Here the target is a formation energy of -0.24 eV/atom, within 0.05 eV/atom. There are 16 crystals that contain gallium to choose from. We work through them one at a time with PET-OMAD-S in UPET 0.3.1. From earlier calculations we have the volume per atom of all candidates. The table lists them.

| candidate | structure | volume per atom (Å³) |
|---|---|---|
| Sc2Al3Ga2N7 | Cm | 9.52 |
| YSc2Ga2N5 | R3m | 11.04 |
| Ga6PN5 | P31m | 12.59 |
| Ga3InAsN3 | P3m1 | 14.88 |
| Al2Ga2SbAs3 | P-4m2 | 24.30 |
| GaCd2AgS4 | Pmn2_1 | 22.83 |
| AlGa6Sb2As5 | Cm | 24.30 |
| Y2Sc2GaN5 | C2/m | 12.18 |
| Ga6As | R-3m | 23.29 |
| Al3Ga2Sb5 | R3m | 28.89 |
| LiGa2As2 | Cmmm | 18.16 |
| Ga3InN4 | Pm-3m | 10.37 |
| Al2GaB5N8 | Pm | 7.68 |
| Ga2In2Sb3P | R3m | 29.12 |
| Ga2CuAgSe4 | P1 | 23.10 |
| Al4Ga2P5N | P3m1 | 18.79 |

Among crystals that contain gallium, a larger volume per atom mostly goes with a higher formation energy. We use this to choose the next candidate.

We begin with Y2Sc2GaN5. It gives -1.53 eV/atom.

That is too low. So we pick a crystal with a larger volume per atom: Al3Ga2Sb5, whose volume per atom is 28.89 Å³. It gives -0.12 eV/atom.

A smaller volume per atom should bring the value down. So we try Al2Ga2SbAs3, at 24.30 Å³. The result is -0.27 eV/atom.

This crystal meets the target of -0.24 eV/atom. The search is complete.